Data on crystals of space group I4/mmm: selection by density

A crystal with a density of 13.38 g/cm³, to within 0.40 g/cm³, is to be found among 12 crystals of space group I4/mmm. Each candidate is calculated in turn with PBE in VASP. The following table gives the known mean atomic mass of each candidate.

| candidate | mean atomic mass (u) |
|---|---|
| La3N2 | 88.95 |
| RbGe4N2 | 57.71 |
| Ti4C3 | 32.50 |
| Nb2MoO2 | 62.75 |
| AlSi3 | 27.81 |
| Y3S | 74.69 |
| ZrTa3 | 158.52 |
| K3Sc | 40.56 |
| Ge2Sb3O | 87.76 |
| PtGe | 133.86 |
| Lu2SiF2 | 83.20 |
| Ga2Cl | 58.30 |

In the earlier results for crystals of space group I4/mmm, the density was mostly higher for crystals whose mean atomic mass is higher. This trend guided the order in which candidates were examined. For the first candidate, Ti4C3, a value of 4.67 g/cm³ is found. With the result too low, PtGe is taken next, as its mean atomic mass of 133.86 u is higher. It gives 12.58 g/cm³. A straight line through the last two results puts the target at a mean atomic mass of about 144.11 u. Of the remaining candidates, ZrTa3 comes closest with 158.52 u, and it gives 13.50 g/cm³. The target 13.38 g/cm³ is thereby met, so this crystal was taken as the one looked for.